The aim is the biaxial strain in the (0001) plane at which MgZnTe2 (P3m1) has a minimum direct gap of 2.449 eV, within 0.020 eV. Runs with GLLB-SC in GPAW 26.7.0 are used to find it. Structures used here come from an earlier relaxation with PBEsol. Runs are available only at -2.4, -1.2, 0, +1.2 and +2.4 %.

Starting at -2.4 % gives a value of 2.506 eV. With the extreme setting, the first result was too high. The search therefore continued on the one remaining side with 0 %, which gave 2.378 eV. A straight line through the last two runs reaches the target at about -1.3 %. The nearest available setting, -1.2 %, gives 2.458 eV. This lies within the tolerance of the target, so the search ends.